Here it is shown how one of 12 crystals that contain germanium can be found with a maximum zone-centre phonon frequency without LO shift within 20.0 cm⁻¹ of 916.0 cm⁻¹. Each calculation is made with LDA in the unnamed plane-wave code and covers a single candidate. The table below gives the known mean atomic mass of all candidates.

```
candidate   structure  mean atomic mass (u)
ZrGeTe         P4/nmm                  97.2
SiGe2SnPb8     I4/mmm                 162.5
In2GeS            R3m                  83.6
Si7Ge3             Cm                  41.4
SiGe7            P3m1                  67.1
Nb4GeC3         P-43m                  60.0
Mn6ZnGeC2      P4/mmm                  49.2
SiGe3            P3m1                  61.5
Nb2GeC           P3m1                  67.6
GeO2           P3_121                  34.9
SiGe2SnO8        C2/m                  35.0
SiGe2SnO8        Cmm2                  35.0
```

In earlier results for crystals that contain germanium, crystals with a higher mean atomic mass mostly showed a lower maximum zone-centre phonon frequency without LO shift. Candidates are therefore picked with this trend in mind.

The search is started with SiGe2SnO8 (C2/m). Its maximum zone-centre phonon frequency without LO shift comes out as 839.3 cm⁻¹. The result lies below the target. For this reason GeO2 is taken next, as its mean atomic mass is lower (34.9 u). A value of 919.6 cm⁻¹ is obtained. The crystal that was sought has thus been found.